The goal is a strain normal to the plane of −2.101 % for SiGe2C (P-4m2), within 0.200 %. We vary the biaxial strain in the (001) plane and calculate with r2SCAN+rVV10 in VASP. Calculations are available only at -3, -1.5, +1.5 and +3 %.

At −3 %, the result is 2.029 %.
So far the value is too high. The next setting is −1.5 %, chosen because a crystal that is stretched in a plane usually gets thinner across it. It gives 1.008 %.
A linear estimate from the last two runs gives about +3.1 %. We run at +3 %, the closest setting, and obtain −2.021 %.
The tolerance is met, and the search ends here.

The following table gives every run in sequence.

```
strain (%)  normal strain (%)
−3                      2.029
−1.5                    1.008
3                      −2.021
```